### Matching a target ionisation energy within a set of films that contain lead

We searched 12 films that contain lead for an ionisation energy of 5.34 eV (within 0.09 eV). The ionisation energy of each candidate was computed in turn with HSE06@PBE in GPAW. Structural relaxation was carried out separately, with PBE, ahead of these calculations. The following table collects the band gap for each candidate, as obtained in earlier calculations.

```
candidate         crystal structure                    film  band gap (eV)
SrPbF4(11-20)                  R-3m                   6.3 Å            5.8
HfPbS3(010)                    Pnma                   5.7 Å            2.7
Cs2PbCl6(110)                 Fm-3m                   7.7 Å            2.7
SnPbO2(11-20)                   R3m                   7.6 Å            2.0
SnPbTe2(110)                 P4/mmm                  13.0 Å            1.1
PbSeO3(001)                  P2_1/m                  19.2 Å            4.2
SrPbTe2(11-20)                 R-3m                   9.4 Å            2.1
Pb6SeS5(10-10)                P-3m1                   7.4 Å            1.5
CdPbTeS(11-20)                  R3m                   8.5 Å            2.4
CdPbTeSe(11-20)                 R3m                   6.5 Å            2.2
BaSr2PbO4(11-20)                  –  8 Å, Pb at the surface            3.9
Si5PbC6(10-10)                 P31m                  14.4 Å            2.4
```

We are guided by earlier results for films that contain lead, in which a larger band gap mostly came with a higher ionisation energy.

For SnPbO2(11-20), the first candidate, we obtain 5.16 eV.

This is too low, so we turn to a crystal with a larger band gap: CdPbTeSe(11-20), whose band gap is 2.2 eV. It gives 5.39 eV.

This is close enough to 5.34 eV to satisfy the tolerance, and we take this crystal as the result.